I look among 10 crystals that contain potassium for one with an electronic permittivity of 2.457, within 0.090. Each candidate is calculated separately with PBE in the unnamed plane-wave code.

Earlier calculations give the minimum direct gap for each candidate, as listed here.

```
candidate,structure,minimum direct gap (eV)
RbK5S6,Amm2,1.7
K2In2IBr2Cl,P4mm,2.5
K2SiF6,Fm-3m,7.2
K4GeCS6,P-62m,1.9
KF,rock salt,6.0
CsKPtBr3Cl3,R3m,1.7
KLiAu2S2,Amm2,2.1
K3SI,R3,1.8
RbKCl2,P4/mmm,4.9
KCaCO3F,P-6m2,4.4
```

For crystals that contain potassium, a larger minimum direct gap has mostly gone with a lower electronic permittivity in earlier results, and this guides my choice. I start with KF. The calculation gives 1.958. Since the value is too low, I move to KCaCO3F, whose minimum direct gap is smaller at 4.4 eV. The result is 2.397. This is the crystal I was looking for, so the search ends after two runs.